### Search over biaxial strain in the (001) plane for a target density in V3Ge (Pm-3n)

Calculations with PET-OMat-S in UPET 0.3.1 serve to locate the biaxial strain in the (001) plane at which V3Ge (Pm-3n) reaches a density of 7.020 g/cm³, within 0.020 g/cm³. Only the settings -4.5, -3, -1.5 and 0 % were available for the runs.

A first run is made at 0 % and gives 6.927 g/cm³.

It is known that stretching a crystal usually lowers its density. With the current value too low, this points to -1.5 %, and the result there is 7.018 g/cm³. Here the target of 7.020 g/cm³ is met within the tolerance, after two runs in total.